### Finding the thickness of a film with (11-20) faces that gives CoNi (WC type) the wanted density of states near the Fermi level

The target is a density of states near the Fermi level of 1.379 states/eV per atom for CoNi (WC type), within 0.006 states/eV per atom. I varied the thickness of a film with (11-20) faces and calculated each setting with PBEsol in Quantum ESPRESSO 7.5. At the moment the only settings I can compute are 3.7, 4.9, 6.1 and 7.4 Å.

The first run, at 7.4 Å, gives 1.361 states/eV per atom.

My first run sat at the very end of the available settings. Its value came out too low. So the search can only move in one direction. I ran 6.1 Å next. The result is 1.375 states/eV per atom. That result meets the target within the tolerance. No further runs are needed.